## Finding the shear strain between [110] and [001] that gives AlB3N4 (P-43m) a chosen band gap

The question here is at which shear strain between [110] and [001] the band gap of AlB3N4 (P-43m) comes to 3.37 eV, to within 0.01 eV. Calculations with PBEsol in GPAW 26.7.0 are used to find it. Only the following settings can be computed: 0, +1.12, +2.25 and +3.38 %.

We start with +3.38 % and obtain 3.23 eV.

Since the first run sat at an extreme setting and gave too low a value, only one direction is left to search. The next run used +1.12 %. It gave 3.37 eV. With this, the target of 3.37 eV is met within the tolerance, and we stop.